## Searching crystals of space group P3m1 that contain phosphorus for a target band gap

The task is to find, among 9 crystals of space group P3m1 that contain phosphorus, a crystal with a band gap of 0.540 eV, to within 0.050 eV. Each candidate is calculated separately with PBEsol in FLEUR. Before the calculations, each structure was relaxed using r2SCAN.

For guidance we use the mean atomic mass, which is known for all candidates:

| candidate | mean atomic mass (u) |
|---|---|
| AlB2SbP2 | 38.7 |
| Al3AsP2 | 36.3 |
| Ga3SbAsP | 72.8 |
| Ga6SbP5 | 57.9 |
| In3SbAsP | 95.4 |
| Al2InAsP2 | 50.9 |
| GaInP2 | 61.6 |
| GaB2SbP2 | 45.8 |
| Al3SbAsP | 51.4 |

Within crystals of space group P3m1 that contain phosphorus, earlier results show that the band gap is mostly smaller when the mean atomic mass is higher. Candidates are chosen with this in mind.

Starting with Al2InAsP2, we get 1.280 eV. Since the value is above the target, the next choice is Ga3SbAsP, whose mean atomic mass is higher at 72.8 u. The result is 0.000 eV. A straight line through the last two results puts the target at a mean atomic mass of about 63.6 u. Of those left, GaInP2 comes nearest (61.6 u), and it gives 0.570 eV. This crystal meets the target of 0.540 eV, and the search stops here.